## The minimum direct gap of SrCN2 (R-3m) as a function of biaxial strain in the (0001) plane, and where it meets the target

We want to find the biaxial strain in the (0001) plane at which SrCN2 (R-3m) has a minimum direct gap of 5.295 eV, within 0.010 eV. The runs are done with HSE06@PBE, using GPAW. The geometry of each crystal comes from an earlier relaxation with PBEsol. The calculations are limited to a fixed set of settings, namely -1.6, -0.8, 0, +0.8 and +1.6 %, and no values in between are available.

At 0 %, the starting point, the result is 5.406 eV.

The result lies above the target, and one run alone does not tell us the direction. At -0.8 % we get 5.471 eV.

If we draw a straight line through the last two points, it meets the target near +1.37 %. We take +1.6 %, the closest setting we have, and obtain 5.294 eV.

With this the target of 5.295 eV is reached within the tolerance, and the search ends after three runs.